Finding the pressure that gives Re3B (Cmcm) the right lattice parameter a

The aim here is to find the pressure at which the lattice parameter a of Re3B (Cmcm) reaches 2.8732 Å, within 0.0010 Å. Calculations with PBE+rVV10L in VASP 6.6.1 provide the answer. Runs are available at 0, 4, 8 and 12 GPa and at no other settings.

To begin with, a run at 0 GPa gives 2.9007 Å.

It is known that pressure usually shortens the lattice parameters. Since the value found so far is too high, the search shifts accordingly to 4 GPa, where the result is 2.8910 Å.

On a linear estimate, the target lies at about 11.3 GPa. The nearest setting that can be used is 12 GPa, and it gives 2.8733 Å.

With that, the target of 2.8732 Å is met within the tolerance, and three runs turned out to be enough.